# A screen of crystals of two elements by elastic constant C44

Which of 9 crystals of two elements reaches an elastic constant C44 of 52.9 GPa, to within 4.0 GPa? Candidates are calculated in turn with PBE+rVV10L in VASP 6.6.1.

The table below lists the mean nearest-neighbour distance of every candidate, taken from earlier calculations.

| candidate | structure | mean nearest-neighbour distance (Å) |
|---|---|---|
| InN | rock salt | 2.3457 |
| GaP | zinc blende | 2.3744 |
| SnC | zinc blende | 2.2013 |
| ScN | rock salt | 2.2531 |
| GaAs | zinc blende | 2.4780 |
| InSb | zinc blende | 2.8551 |
| SnSb | rock salt | 3.0768 |
| GaSb | zinc blende | 2.6770 |
| MgI2 | CdI2 type | 2.9322 |

The choice is guided by earlier results for crystals of two elements: in these, a larger mean nearest-neighbour distance mostly comes with a lower elastic constant C44. First, MgI2 is calculated, giving an elastic constant C44 of 3.7 GPa. Since the result falls short of the target, the next choice is GaSb, whose mean nearest-neighbour distance of 2.6770 Å is smaller. It yields 35.5 GPa. The last two results, taken along a straight line, suggest a mean nearest-neighbour distance of roughly 2.5374 Å. Among the candidates left, GaAs with 2.4780 Å is the closest match and gives 51.4 GPa. This is the crystal that matches 52.9 GPa, found after three runs.